Which of 14 crystals that contain nickel has a shear modulus of 97.50 GPa, within 2.00 GPa? We calculated the shear modulus for one candidate at a time with PET-OMat-S in UPET.

From earlier calculations, the candidates have the following volumes per atom:

| candidate | volume per atom (Å³) |
|---|---|
| Al4NiCu2Ir (Pmmm) | 13.112 |
| NiIrSi (P-62m) | 12.399 |
| Co2NiAg (Pmm2) | 12.649 |
| Al4Ni3Rh (Im-3m) | 12.502 |
| Fe3Ni3Se4 (Cm) | 16.612 |
| Mn2Fe2Ni (Fmm2) | 11.276 |
| MnCoNi4Pt2Mo8 (I4/mmm) | 13.694 |
| MnFe2Ni (P4mm) | 10.785 |
| NiP2 (Pa-3) | 13.549 |
| MgNiO2 (C2/m) | 9.515 |
| In3Ni6CuAu2 (Pmm2) | 16.412 |
| YZr2Al3Ni3 (Imm2) | 16.662 |
| Ti2AlNi2P (R3m) | 14.693 |
| MnNi9Pt2 (Cmmm) | 11.850 |

Among earlier results for crystals that contain nickel, those with a larger volume per atom mostly have a lower shear modulus, which guides the choice here.

First up is Al4Ni3Rh: its shear modulus comes out at 55.44 GPa. Since the value falls short, we chose MnFe2Ni, with a smaller volume per atom of 10.785 Å³, and obtained 91.52 GPa. The value is too low, so the next candidate, MgNiO2, has a smaller volume per atom (9.515 Å³). It yields 98.28 GPa. This is the crystal sought, so the search ends here.